Screening crystals of three elements by bulk modulus

For 11 crystals of three elements, LDA calculations in CP2K 2026.2 determine the bulk modulus one crystal at a time until one matches 72.0 GPa within 6.0 GPa.

Earlier calculations supply these values of the volume per atom for the candidates:

| candidate | structure | volume per atom (Å³) |
|---|---|---|
| ScGaN2 | P4/mmm | 10.22 |
| Al5As2P3 | I-4m2 | 20.90 |
| Ga2SbP | P-4m2 | 23.52 |
| GaInSe2 | P4/mmm | 21.95 |
| CdSnAs2 | P-4m2 | 27.19 |
| TiSnSe4 | P-3m1 | 22.53 |
| CsCdCl3 | cubic perovskite | 27.40 |
| BiIO | P4/nmm | 23.77 |
| Al2GaSb3 | I-4m2 | 28.19 |
| MgTiO3 | R-3 | 10.00 |
| Tl5CuSe8 | P-42m | 27.59 |

In earlier results, crystals of three elements whose volume per atom is larger mostly show a bulk modulus that is lower. The choice of candidates relies on this.

First, we calculate CsCdCl3 and obtain 41.4 GPa. That is too low, so the next candidate has a smaller volume per atom: BiIO, at 23.77 Å³. It gives 37.7 GPa. Contrary to the rule of thumb, BiIO moves the result away from the target, so the volume per atom does not tell the whole story. To raise the value, the next candidate is Al5As2P3, with a smaller volume per atom of 20.90 Å³. It gives 82.8 GPa. A straight line through the last two results puts the target at a volume per atom of about 21.59 Å³. Among the remaining candidates, GaInSe2 comes nearest (21.95 Å³), and it gives 68.3 GPa. With this result inside the tolerance, the search is complete.